**Search for a target defect formation energy among oxygen vacancies**

Which of 12 oxygen vacancies has a defect formation energy of 2.296 eV, to within 0.200 eV? The defect formation energy is obtained candidate by candidate from PBEsol calculations in Quantum ESPRESSO.

Each candidate's outward shift of the neighbours has been determined in earlier calculations. The values are as follows.

```
candidate,crystal structure,defect,mean outward shift of neighbours (Å)
WMoPb2O8,I-4,"O vacancy (next to 1 W), cell of 23 atoms",-0.17
LaAlO3,Imma,"O vacancy (site 1 of 2), cell of 39 atoms",0.00
PtMoO4,Cmmm,"O vacancy (next to 1 Mo and 2 Pt), cell of 23 atoms",-0.04
BaTiO3,P4mm,"O vacancy (next to 2 Ti), −1% biaxial strain in the (001) plane, cell of 29 atoms",0.09
MgGa2O4,Imma,"O vacancy (next to 3 Ga and 1 Mg), cell of 27 atoms",-0.03
As2O5,Fdd2,"O vacancy (site 3 of 3), cell of 27 atoms",-0.24
Y2HfSiO7,Cm,"O vacancy (site 1 of 5), cell of 32 atoms",-0.02
ZnPbO2,P4/nmm,"O vacancy (next to 4 Pb), cell of 31 atoms",-0.09
ZrTi2GeO8,Pm,"O vacancy (site 7 of 8), cell of 23 atoms",-0.09
InGaZnO4,Imma,"O vacancy (next to 1 Ga, 2 In and 1 Zn), cell of 27 atoms",-0.07
ZrHf2TiO8,C2/m,"O vacancy (next to 1 Hf, 1 Ti and 1 Zr), cell of 35 atoms",0.07
MgGeO3,C2/m,"O vacancy (next to 3 Ge and 1 Mg), cell of 29 atoms",-0.07
```

The choice of candidates rests on a trend seen in earlier results for oxygen vacancies, where a larger outward shift of the neighbours mostly comes with a higher defect formation energy. Calculated first, the O vacancy in WMoPb2O8 has a defect formation energy of 4.993 eV. As the result exceeds the target, the next candidate has a smaller outward shift of the neighbours. This is the O vacancy in As2O5, at -0.24 Å, which gives 2.195 eV. With its result inside the tolerance, this crystal is the one sought, and no further candidates are examined.